Among 8 crystals that contain nitrogen, I looked for one with a minimum direct gap of 1.937 eV, within 0.100 eV, calculating the minimum direct gap with SCAN in VASP 6.6.1 for one candidate at a time. The crystal structures had been relaxed beforehand with r2SCAN.

The table below lists the mean atomic mass of each candidate, which was known beforehand:

```
candidate	mean atomic mass (u)
Si2N2O (Cmc2_1)	20
B3P2N (Imm2)	18
AlGaInN3 (I4mm)	42
ScAl5N6 (P-4m2)	22
GaAl3N4 (Cm)	26
Sc3InN4 (P2_1/m)	38
Y2Sc2InN5 (C2/m)	45
Ba2NCl (R-3m)	81
```

Earlier results for crystals that contain nitrogen show that those with a higher mean atomic mass mostly have a smaller minimum direct gap. I used this to guide the choice of candidates. The search began with Y2Sc2InN5, which gave 1.605 eV. The result being too low, the next candidate was AlGaInN3, which has a lower mean atomic mass (42 u). It gave 1.891 eV. That result identifies the crystal I was looking for, and no further candidates were examined.